The aim was to find the strain along [110] under uniaxial stress that brings the uniaxial stress of SiC (zinc blende) to 7.6 GPa, within a tolerance of 0.8 GPa, on the basis of PET-MAD-S 1.6 calculations carried out in UPET. Runs can be carried out only at -2, -1, +1 and +2 %, with no intermediate settings.

Starting at -1 %, we obtain -4.4 GPa.

So far the value is too low. It is known that more stretching needs more tensile stress, and the search therefore continues with +2 %, for which we obtain 8.0 GPa.

The result lies close enough to 7.6 GPa to fall within the tolerance, and no further runs are needed.